### Search among crystals of space group P4/mmm for a target maximum zone-centre phonon frequency without LO shift

Objective: a maximum zone-centre phonon frequency without LO shift of 247.80 cm⁻¹ ± 30.00 cm⁻¹ among 16 crystals of space group P4/mmm. Method: PBE in GPAW, one candidate per run.

The mean nearest-neighbour distance of each candidate is known from earlier calculations and is listed below.

| candidate | mean nearest-neighbour distance (Å) |
|---|---|
| ZrTiGe2O6 | 2.11 |
| CuPbPF | 2.31 |
| TiAl6W | 2.70 |
| InTlSeS | 2.91 |
| TaCu2Ru | 2.62 |
| CaTiSO2 | 2.21 |
| RbPbIBr2 | 3.27 |
| TiTaC2 | 2.20 |
| ZrTaCN | 2.25 |
| PtW | 2.74 |
| Ni2HgSi | 2.50 |
| Na2TaNbO6 | 2.15 |
| Al2NiRh | 2.54 |
| TaNbC2 | 2.23 |
| RbGeIBr2 | 3.05 |
| NaBiSe2 | 2.90 |

The choice of candidates follows a trend seen earlier for crystals of space group P4/mmm. Where the mean nearest-neighbour distance is larger, the maximum zone-centre phonon frequency without LO shift is mostly lower.

The first candidate is RbPbIBr2. Its maximum zone-centre phonon frequency without LO shift comes out as 81.81 cm⁻¹. Too low. Moving to a smaller mean nearest-neighbour distance, RbGeIBr2 (3.05 Å) is calculated and yields 70.98 cm⁻¹. The value for RbGeIBr2 went the wrong way, which shows that mean nearest-neighbour distance is not all that counts. The search proceeds. Since the result is below target, PtW is chosen for its smaller mean nearest-neighbour distance of 2.74 Å. It gives 158.89 cm⁻¹. Fitting a straight line to the last two results gives a mean nearest-neighbour distance near 2.43 Å. Ni2HgSi, with 2.50 Å, is closest among those left and returns 312.65 cm⁻¹. The last two results, joined by a straight line, point to a mean nearest-neighbour distance of roughly 2.60 Å. Next: TaCu2Ru (2.62 Å), result 227.55 cm⁻¹. The value agrees with 247.80 cm⁻¹ within tolerance, which identifies this crystal as the one being searched for.